**The mean nearest-neighbour distance of CsNbWO6 (Imma) as a function of biaxial strain in the (100) plane**

We searched for the biaxial strain in the (100) plane that brought the mean nearest-neighbour distance of CsNbWO6 (Imma) to 2.1409 Å, to within 0.0020 Å, using PET-OMat-S calculations in UPET. Only a fixed set of settings was available for the simulations: 0, +1.5, +3 and +4.5 %.

A first calculation at +3 % yielded 2.1285 Å. The value so far was too low. Since stretching a crystal usually moves its atoms apart, the next run used +4.5 %, which gave 2.1412 Å. That was close enough to 2.1409 Å, and the search ended after two runs.